### Using the biaxial strain in the (001) plane to bring the band gap of SnO2 (rutile) to a chosen value

What we set out to find was the biaxial strain in the (001) plane that brought the band gap of SnO2 (rutile) to 1.142 eV within 0.020 eV, using PBE calculations in FLEUR. The structures we used had already been relaxed with PBEsol, a different method from the one used here. Only the settings -1.5, 0, +1.5 and +3 % are admissible for the calculations.

At 0 %, the starting point, the calculation gave 1.003 eV. The value so far was too low. One point could not tell us the direction, so a second run at +1.5 % was needed, and it gave 0.879 eV. From the last two runs, a linear estimate gave about −1.7 %. We could not run exactly there, so we took −1.5 % and got 1.140 eV. So we had hit the target within the tolerance and stopped.